Which of the 14 crystals of three elements has a bulk modulus of 209.84 GPa, within 7.00 GPa, is found by calculating candidates in turn with r2SCAN in the unnamed plane-wave code. From earlier calculations, the volume per atom of every candidate is known. The values are:

| candidate | structure | volume per atom (Å³) |
|---|---|---|
| Na2PdC2 | P-3m1 | 17.9 |
| YInCu2 | Heusler | 17.9 |
| TiAlPt2 | P4mm | 15.7 |
| Hf2PC | P-3m1 | 15.2 |
| LiZn2Rh | Heusler | 13.2 |
| Nb4CN3 | P4/mmm | 10.9 |
| Mg2TeSe | R3m | 29.9 |
| Al4CoRu3 | Im-3m | 12.8 |
| Ti3CdC | Pm-3m | 15.1 |
| Li2MgBi | P4/mmm | 20.9 |
| In3Sb2P | I-4m2 | 31.9 |
| MgSn2P2 | R-3m | 22.4 |
| LaAgO2 | R-3m | 19.4 |
| SiGeO4 | F-43m | 18.7 |

For crystals of three elements, earlier results indicate that the bulk modulus is mostly lower where the volume per atom is larger. The choice of candidates follows this trend.

The search begins with TiAlPt2, which gives 174.10 GPa.

Since the value is below the target, we move to a smaller volume per atom and take Al4CoRu3, whose volume per atom is 12.8 Å³. The result is 213.68 GPa.

This is the crystal that was looked for. The search took two runs.